We have been determining, by calculation with PBE in VASP 6.6.1, which pressure gives SiGe (C2/c) a change in volume per atom of -0.64 % to within 0.09 %. Our runs are restricted to 0.5, 1, 1.5 and 2 GPa, which means any answer must come from among these points.

A first run at 1 GPa yielded -1.29 %.

The result lay too low. To learn which way to move, we ran a second calculation at 0.5 GPa, giving -0.66 %. That is close enough to the target of -0.64 %, and no further runs were needed.